### Finding the strain along [0001] under uniaxial stress that gives ScGaO3 (P6_3/mmc) a specified uniaxial stress

The task is to find the strain along [0001] under uniaxial stress at which the uniaxial stress of ScGaO3 (P6_3/mmc) reaches 3.9 GPa, within 0.4 GPa. This is answered by calculations with PBEsol in VASP. A run may be performed at each of the settings -2, -1, +1 and +2 %, but at no other setting.

At +1 %, the first calculation yields 1.9 GPa. With the value too low, the choice of the next setting follows from physics: more stretching needs more tensile stress. The run at +2 % gives 3.8 GPa. This lies within the tolerance of the target value, and no further runs are needed.